Question: which pressure gives Y2C (R-3m) a lattice parameter c of 17.87 Å, within 0.03 Å? It is answered by runs with PBEsol in the unnamed plane-wave code. At settings other than 0, 1.5, 3, 4.5 and 6 GPa, no runs are possible.

The first run, at 1.5 GPa, gives 18.06 Å. The value so far is too high. Since pressure usually shortens the lattice parameters, the next setting is 3 GPa, which gives 17.89 Å. The search therefore ends here, after two runs, with a result close enough to 17.87 Å.